# A search over biaxial strain in the (001) plane for a chosen strain normal to the plane of Cu2S (Pn-3m)

To find the biaxial strain in the (001) plane at which Cu2S (Pn-3m) had a strain normal to the plane of -2.4 %, within 0.6 %, a series of MACE-MPA-0 calculations was run in MACE. Only the settings -3, -1.5, +1.5 and +3 % were available for the runs.

The first value obtained, at +3 %, was -5.5 %. The value so far was too low. Since a crystal that is stretched in a plane usually gets thinner across it, the next run used +1.5 %, which gave -2.8 %. The result lay within the tolerance of the target, so the search for -2.4 % was complete after two runs.